r2SCAN calculations in VASP 6.6.1 are used to find, among 8 crystals of space group P4_12_12, one with a density of 5.20 g/cm³. A result within 0.08 g/cm³ counts as a match. Candidates are calculated one by one.

Each candidate is listed below with its mean atomic mass, which is already known.

```
candidate  mean atomic mass (u)
SiO2                         20
HgP4                         65
GeO2                         35
PbH2                         70
GeSe2                        77
CdP4                         47
GeS2                         46
GeTe2                       109
```

Among crystals of space group P4_12_12, those with a higher mean atomic mass mostly have a higher density. The search uses this as a guide. The first run is for GeS2. Its density is 3.17 g/cm³. Too low. GeSe2 is chosen next for its higher mean atomic mass of 77 u. The result is 4.57 g/cm³. The result is below the target. The next candidate should have a higher mean atomic mass. GeTe2, at 109 u, gives 5.17 g/cm³. The search ends with this crystal, after three runs. Its result is within the tolerance.